### Among crystals of space group C2/m that contain carbon, one crystal with the wanted density

Among 12 crystals of space group C2/m that contain carbon, a crystal is sought whose density is 6.041 g/cm³, within 0.400 g/cm³. Each candidate is calculated in turn with PBEsol, using VASP.

Each candidate's mean atomic mass is known beforehand and given in the table.

<table>
<tr><th>candidate</th><th>mean atomic mass (u)</th></tr>
<tr><td>TaV2WC4</td><td>64</td></tr>
<tr><td>La4C2N5</td><td>59</td></tr>
<tr><td>ZrTiC2</td><td>41</td></tr>
<tr><td>TiTa2VC4</td><td>64</td></tr>
<tr><td>Ge6C5</td><td>45</td></tr>
<tr><td>Ta2Mo2CN3</td><td>76</td></tr>
<tr><td>Mg2HgC3N6</td><td>31</td></tr>
<tr><td>Hf6CN5</td><td>96</td></tr>
<tr><td>Si5C</td><td>25</td></tr>
<tr><td>Si2C3</td><td>18</td></tr>
<tr><td>Ti2VCrC4</td><td>31</td></tr>
<tr><td>Pb6C5</td><td>118</td></tr>
</table>

Within crystals of space group C2/m that contain carbon, earlier data show that crystals with a higher mean atomic mass mostly also have a higher density. This is used to direct the search.

First, Ta2Mo2CN3 is calculated, giving 12.347 g/cm³. Since the result is too high, Si5C is chosen next for its lower mean atomic mass of 25 u. The result is 2.570 g/cm³. Since the result is too low, La4C2N5 is chosen next for its higher mean atomic mass of 59 u. The result is 6.951 g/cm³. By a linear estimate from the last two results, the target corresponds to a mean atomic mass of about 52 u. The nearest remaining candidate is Ge6C5, at 45 u. It gives 6.471 g/cm³. The result exceeds the target, so the search turns to a lower mean atomic mass. With ZrTiC2, whose mean atomic mass is 41 u, the value is 5.948 g/cm³. This crystal is the one sought, and the search ends here.